**Finding the shear strain between [110] and [001] that sets the band gap of Ba2HfTiO6 (Fm-3m)**

The band gap of Ba2HfTiO6 (Fm-3m) should come to 2.35 eV, give or take 0.01 eV. We vary the shear strain between [110] and [001] and compute the band gap with PBE in CP2K. Before the calculations, the structures were relaxed with PBEsol. The available settings are 0, +1.5, +3 and +4.5 %. No other settings can be run.

We start at 0 %. The result is 2.50 eV. The first run used an end setting and gave a value that was too high. Only settings on one side remain. The next is +1.5 %, which gives 2.46 eV. From the last two runs, a straight line hits the target at roughly +5.6 %. At +4.5 %, the closest setting, the result is 2.35 eV. This is within the tolerance, so the search ends.